Among 10 crystals of space group Cm, the aim was to find one with a band gap of 0.93 eV within 0.08 eV. The band gap was calculated for one candidate at a time with AM05 in SIESTA 5.4.2. Prior to these calculations, the structures were relaxed with PBEsol.

For all candidates, the mean atomic mass had been determined previously. The values are listed below.

| candidate | mean atomic mass (u) |
|---|---|
| Ga2AsP | 61.34 |
| Si2Ge3C | 47.68 |
| Sn2Bi2Te5 | 143.71 |
| Zr3Hf5N8 | 79.89 |
| Cs4LiV2AgO8 | 54.77 |
| Mn2TeSe | 79.11 |
| Hg5Se2S3 | 125.71 |
| Cd5Se2S3 | 81.62 |
| Zn5Se2S3 | 58.10 |
| Nb3Co6PtW3 | 106.07 |

For crystals of space group Cm, previous results indicated that a higher mean atomic mass was mostly accompanied by a smaller band gap. This trend was used to choose the next candidate.

Starting with Zr3Hf5N8, we obtained 0.00 eV. The value was below the target. A crystal with a lower mean atomic mass, Cs4LiV2AgO8 at 54.77 u, was calculated next and yielded 3.16 eV. A straight line through the last two results placed the target at a mean atomic mass of about 72.50 u. Of the remaining candidates, Mn2TeSe came closest (79.11 u) and gave 0.87 eV. The crystal Mn2TeSe met the target with 0.87 eV, after three runs.